### The mean nearest-neighbour distance of Al3AsPN (P3m1) as a function of the biaxial strain in the (0001) plane

To determine the biaxial strain in the (0001) plane at which Al3AsPN (P3m1) attains a mean nearest-neighbour distance of 2.1301 Å, within 0.0009 Å, a series of LDA calculations was carried out in CP2K. Calculations are available only at -2.4, -1.6, -0.8 and 0 %, so the search is confined to these settings.

The search begins at -1.6 %, where the value is 2.1175 Å.

Because stretching a crystal usually moves its atoms apart, a result that is too low points to the side of the range where -0.8 % lies, and the run at that setting gave 2.1238 Å.

From the last two runs, a linear estimate puts the target at roughly 0.00 %. The closest setting that can be used is 0 %, where the value is 2.1303 Å.

That result falls within the tolerance, which brought the search to an end.

The complete series of runs, in the order in which it was carried out, is given in the following table.

```
strain (%)  mean nearest-neighbour distance (Å)
-1.6                                     2.1175
-0.8                                     2.1238
0                                        2.1303
```